### Locating the strain along [100] under uniaxial stress that yields a desired density for FeNi4 (C2/m)

This section locates the strain along [100] under uniaxial stress at which the calculated density of FeNi4 (C2/m) equals 9.115 g/cm³, within 0.007 g/cm³. All runs use EAM in LAMMPS. The accessible settings are restricted to -0.8, 0, +0.8 and +1.6 %.

A first calculation at 0 % returns 9.070 g/cm³.

The value obtained so far is too low. It is known that stretching a crystal usually lowers its density, so the search moves to -0.8 % and obtains 9.117 g/cm³.

This lies within the tolerance, and the search ends after two runs.

Between the runs, the exact value of 9.115 g/cm³ corresponds to about -0.766 %.